Among 12 crystals that contain cadmium, the aim was a formation energy of -1.76 eV/atom to within 0.05 eV/atom. Each candidate was calculated in turn with WC in SIESTA. Each candidate's mean nearest-neighbour distance, taken from earlier calculations, is given in the table.

```
candidate          mean nearest-neighbour distance (Å)
Mg3Cd3Se5S (P3m1)                                 2.56
Mg3ZnCd2Te6 (Cm)                                  2.74
Cd2SiO4 (I4/mmm)                                  1.94
MgCd3Cu2O6 (P3m1)                                 2.05
CdCoSb4 (P2_1/c)                                  2.57
Ta2Cd2O7 (Fd-3m)                                  2.04
Mg3CdS4 (Cm)                                      2.48
MgZnCdTe3 (P3m1)                                  2.73
K2ZnCdAs2 (P-6m2)                                 2.87
Cd3Hg2SeS4 (R3m)                                  2.56
K4CdBi2 (R-3m)                                    3.24
GaCd2CuSe4 (Cm)                                   2.49
```

We relied on a trend seen earlier for crystals that contain cadmium, where those with a larger mean nearest-neighbour distance mostly also had a higher formation energy. The search began with CdCoSb4, at 0.06 eV/atom. The result was above the target, so Cd2SiO4 came next, at a smaller mean nearest-neighbour distance of 1.94 Å. It gave -1.73 eV/atom. The target of -1.76 eV/atom was met by Cd2SiO4, which gave -1.73 eV/atom.